Among 12 crystals of space group Cmmm that contain oxygen, which one has a shear modulus of 74.1 GPa to within 2.0 GPa? We calculate the shear modulus with SevenNet-l3i5 in SevenNet, taking one candidate at a time.

Earlier calculations provide the mean nearest-neighbour distance of every candidate. These values are collected in the following table.

| candidate | mean nearest-neighbour distance (Å) |
|---|---|
| IrSnO4 | 2.023 |
| Ba3Nb2SnO9 | 2.253 |
| HfTeO4 | 2.118 |
| TiIrO4 | 1.983 |
| TiTeO4 | 2.021 |
| RuPbO4 | 2.018 |
| SnSiO4 | 1.849 |
| NbRuO4 | 2.026 |
| WMo2O9 | 1.926 |
| Zn2SeO | 2.131 |
| NbAsO4 | 2.030 |
| ZrTeO4 | 2.146 |

To guide the choice, we rely on earlier results for crystals of space group Cmmm that contain oxygen: in these, a larger mean nearest-neighbour distance is mostly found together with a lower shear modulus. Our first calculation is for TiTeO4, and the result is 77.2 GPa. Too high. Following the rule of thumb, we move to a larger mean nearest-neighbour distance and calculate NbAsO4 (2.030 Å), which gives 72.6 GPa. After two runs, NbAsO4 gives 72.6 GPa, close enough to 74.1 GPa to end the search.